**Finding the thickness of a film with (10-11) faces at which Y2C (R-3m) reaches a given density of states near the Fermi level**

We want to find the thickness of a film with (10-11) faces that brings the density of states near the Fermi level of Y2C (R-3m) to 0.971 states/eV per atom, with a tolerance of 0.020 states/eV per atom, using WC calculations in SIESTA 5.4.2. Before these calculations, the structures were relaxed with r2SCAN, a different method. The setting cannot be varied freely here, because results can be obtained at 6.1, 9.1, 12.2 and 15.2 Å and at no other values.

A first calculation at 6.1 Å yields 1.454 states/eV per atom.

The value from the first run, made at an extreme setting, is too high. Because no setting lies further out on that side, the search must turn toward the others, and the next run, with 9.1 Å, gives 1.109 states/eV per atom.

We are closer but not yet there, so we continue in the same direction to 15.2 Å, where we find 0.971 states/eV per atom.

This is within the tolerance of the target, so the search ends here.